Target longitudinal speed of sound among crystals of space group I4/mmm

Among 11 crystals of space group I4/mmm, one with a longitudinal speed of sound of 5.80 km/s (tolerance 0.20 km/s) is sought. Each candidate is calculated in turn with PET-OMat-S in UPET 0.3.1.

Earlier calculations give the volume per atom of each candidate:

```
candidate,volume per atom (Å³)
Mn2Al,11.5
Mn3Fe2,11.1
Hf2Pd,19.6
ZrNb2CN2,11.6
SnPb2SeS2,27.3
Fe2CoPd,12.7
Co2Ni5Pt,11.5
Sc2InN3,12.1
Zr2TaP3,17.7
SnPb4Se5,29.6
ZrRu2Si2,15.7
```

The choice is guided by earlier results for crystals of space group I4/mmm: a larger volume per atom mostly means a lower longitudinal speed of sound.

Start with SnPb2SeS2: 3.41 km/s. Too low, hence Hf2Pd, with volume per atom 19.6 Å³, which is smaller. It gives 3.79 km/s. The result is too low. Mn2Al, with the smaller volume per atom of 11.5 Å³, follows and gives 7.57 km/s. A linear estimate places the target near a volume per atom of 15.3 Å³. Of the remaining candidates, ZrRu2Si2 (15.7 Å³) is closest and yields 6.26 km/s. A straight line through the last two results puts the target at a volume per atom of about 17.2 Å³. Nearest among those left is Zr2TaP3 (17.7 Å³), which gives 5.81 km/s. The result meets 5.80 km/s within the tolerance, and this crystal is the one looked for.